This search goes through 14 crystals that contain cobalt to find one with a shear modulus of 49.06 GPa, within 2.00 GPa. Candidates are calculated one by one with PET-OMat-S, using UPET.

The following table gives the volume per atom of the candidates, taken from earlier calculations.

| candidate | structure | volume per atom (Å³) |
|---|---|---|
| Co4Ni4Si3Ge | Pm | 11.021 |
| AlCo2Ru | Heusler | 12.459 |
| In2Co | P4/mmm | 19.769 |
| Fe2Co3Ni2Pt | R3m | 11.671 |
| CoNi2Pd | P4/mmm | 11.998 |
| Fe3CoCuPd | Amm2 | 12.310 |
| Mn3CoTe4 | P-3m1 | 21.570 |
| Mn3Co3AsP2 | P-6 | 11.844 |
| AlCoCu2 | Immm | 11.921 |
| ZnCo2Te4 | spinel | 23.675 |
| FeCoSi4 | R-3m | 12.987 |
| FeCo6Pt | Cmcm | 11.655 |
| Ti4AlCoN2 | P-6m2 | 12.478 |
| Nb2CoCu | Pm | 14.667 |

Earlier results for crystals that contain cobalt show that those with a larger volume per atom mostly have a lower shear modulus. This rule guides the choice of the next candidate. First, Ti4AlCoN2 is calculated. The result is a shear modulus of 86.48 GPa. To lower the result, we choose a larger volume per atom. The candidate In2Co (19.769 Å³) gives 42.81 GPa. To raise the result, we choose a smaller volume per atom. The candidate Nb2CoCu (14.667 Å³) gives 62.82 GPa. The search stops after three runs without a result. According to the results so far and the guiding rule, the volume per atom of the wanted crystal should lie between 14.667 Å³ and 19.769 Å³. No candidate left untried lies within this interval. The closest value came from In2Co: 42.81 GPa.